Computational screening of films with (001) faces that contain germanium by ionisation energy

Using GPAW with HSE06@PBE, ionisation energy is calculated candidate by candidate to find which of 8 films with (001) faces that contain germanium reaches 4.8 eV within 0.2 eV. Before the present calculations, each structure was relaxed with PBE. The table below lists the band gap of each candidate, known from earlier calculations.

```json
[
  {"candidate": "SiGe4(001)", "crystal structure": "C2/m", "film": "11.0 Å, H-capped", "band gap (eV)": 1.8},
  {"candidate": "GeSnO4(001)", "crystal structure": "I4_1/a", "film": "5.5 Å", "band gap (eV)": 2.8},
  {"candidate": "GeO2(001)", "crystal structure": "–", "film": "7 Å, Ge at the surface", "band gap (eV)": 2.0},
  {"candidate": "Si4Ge(001)", "crystal structure": "C2/m", "film": "8.3 Å, H-capped", "band gap (eV)": 2.2},
  {"candidate": "Si3Ge(001)", "crystal structure": "P2/m", "film": "20.3 Å, H-capped", "band gap (eV)": 1.2},
  {"candidate": "Si2Ge(001)", "crystal structure": "C2/m", "film": "11.5 Å, H-capped", "band gap (eV)": 1.6},
  {"candidate": "Hf2Ge3O10(001)", "crystal structure": "–", "film": "7 Å, Hf at the surface", "band gap (eV)": 3.0},
  {"candidate": "Ga2Ge2O7(001)", "crystal structure": "C2/c", "film": "13.9 Å", "band gap (eV)": 4.4}
]
```

The choice of candidates relies on a trend from earlier results for films with (001) faces that contain germanium: a larger band gap mostly goes with a higher ionisation energy.

1. For SiGe4(001), the first candidate, the calculated ionisation energy is 5.1 eV.
2. A smaller band gap is needed, and Si2Ge(001) (1.6 eV) is calculated next, returning 4.9 eV.

The result matches the target of 4.8 eV, so this crystal is the one sought.